Calculations with PBEsol in VASP 6.6.1 are used to find the pressure at which NbAlO4 (P-4m2) attains a minimum direct gap of 2.342 eV, to within 0.010 eV. Calculations are available only at the settings 0, 5, 10 and 20 GPa.

The search begins at 0 GPa, where the result is 2.232 eV.

The value from the first run, made at the end of the available range, is too low. The search accordingly moves to the settings that remain on one side, beginning with 5 GPa, which gives 2.276 eV.

A linear estimate from the last two results places the target near 12.5 GPa. The closest setting available, 10 GPa, yields 2.315 eV.

The direction was correct but the change too small. A run further on, at 20 GPa, yields 2.386 eV.

The search concludes without success. The target of 2.342 eV lies between the values for the adjacent settings 10 GPa and 20 GPa, and both miss it by more than the tolerance. The closer value, 2.315 eV, belongs to 10 GPa. A linear estimate puts the required setting at about 13.8 GPa.